The aim was to find the strain along [100] under uniaxial stress at which Si3SnC4 (Amm2) has a density of 4.484 g/cm³, to within 0.005 g/cm³, using PBEsol calculations in GPAW. The available runs are restricted to -1.6, -0.8, 0, +0.8 and +1.6 %, and intermediate settings were not computed.

A first calculation at 0 % yields 4.464 g/cm³. The value so far is too low, and since stretching a crystal usually lowers its density, the next run moved to −1.6 %, which gave 4.511 g/cm³. A straight line through the last two runs reaches the target at about −0.68 %. The nearest available setting is −0.8 %, which gives 4.487 g/cm³. That is close enough to the target, 4.484 g/cm³, and the search stops here after three runs.

For reference, the runs just described are summarised below in the order in which they were performed.

```
strain (%)  density (g/cm³)
0                     4.464
−1.6                  4.511
−0.8                  4.487
```